This section searches for the strain along [100] under uniaxial stress that gives Ga3InO6 (Cm) a volume per atom of 11.531 Å³, within 0.008 Å³, using PET-OMat-S+D3(BJ) in UPET. Runs are limited to -3, -2, -1 and 0 %, and no other setting can be chosen.

The search begins with a run at 0 %, which gives 11.679 Å³. The current value is too high. Since stretching a crystal usually gives it more volume, the next setting has to lie on the side that corrects this, which is -1 %. It gives 11.627 Å³. Fitting a straight line to the last two runs places the target at about -2.8 %. We take -3 %, the nearest available setting, which yields 11.528 Å³. The result is within the tolerance, which ends the search.